## The volume per atom of Cu2GeSe3 (Imm2) as a function of the biaxial strain in the (010) plane

For Cu2GeSe3 (Imm2), the aim is a volume per atom of 22.156 Å³, within 0.030 Å³, and the quantity to be varied is the biaxial strain in the (010) plane. The calculations were carried out at the HSE06 level in the unnamed plane-wave code. Calculations are, however, available only at -1, -0.5, 0, +0.5 and +1 %, so the answer must be drawn from these settings alone.

The calculation at 0 % returns 21.856 Å³. Because stretching a crystal usually gives it more volume, a value that is too low indicates which side of the range to explore. The next run, at +0.5 %, yields 21.999 Å³.

On a linear estimate, the target should be met at approximately +1.05 %. The closest setting on offer is +1 %, and there the result is 22.143 Å³. With the target met to within the tolerance, nothing further is required.